This search covers 12 crystals that contain gallium and targets a Young's modulus of 115 GPa within 7 GPa. The Young's modulus is calculated for each candidate in turn, with MACE-MPA-0 in MACE.

We start from the volume per atom of the candidates, as found in earlier calculations.

| candidate | structure | volume per atom (Å³) |
|---|---|---|
| AlGaFe2 | P4/mmm | 12.084 |
| Ga3AsP2 | P3m1 | 21.761 |
| GaB3SbP3 | R3m | 15.175 |
| Sc2GaIn2N5 | R3m | 11.757 |
| Ga3InSb4 | Pmm2 | 31.296 |
| HfGa4O8 | C2/m | 12.171 |
| Ga2In3N5 | R-3m | 11.677 |
| Al3GaPt2 | Pn-3m | 17.549 |
| LiGa2Cd | P2/m | 18.505 |
| Al4Ga4As5N3 | Pm | 18.111 |
| Zn2AlGa2InO8 | Pm | 11.373 |
| Al2Ga4As3P3 | P1 | 22.245 |

Since earlier results for crystals that contain gallium mostly pair a larger volume per atom with a lower Young's modulus, we choose candidates accordingly.

Our first calculation, for Al2Ga4As3P3, yields 100 GPa. The result is below the target. Next is Ga3AsP2, with a smaller volume per atom of 21.761 Å³, giving 105 GPa. The value is too low, and LiGa2Cd, having a smaller volume per atom of 18.505 Å³, is therefore examined. It gives 16 GPa. For LiGa2Cd, the value went the wrong way despite its volume per atom, which shows that other factors matter too. The search goes on. Since the value falls short, we try Zn2AlGa2InO8, whose volume per atom is smaller at 11.373 Å³. It gives 158 GPa. Fitting a straight line to the last two results gives a volume per atom near 13.533 Å³. Running HfGa4O8, at 12.171 Å³, yields 163 GPa. The result for HfGa4O8 breaks the rule of thumb, a reminder that the volume per atom is not the only factor. The search continues. To bring the value down, the search moves to a larger volume per atom and takes GaB3SbP3 (15.175 Å³), which gives 110 GPa. This is the crystal we were after, which completes the search.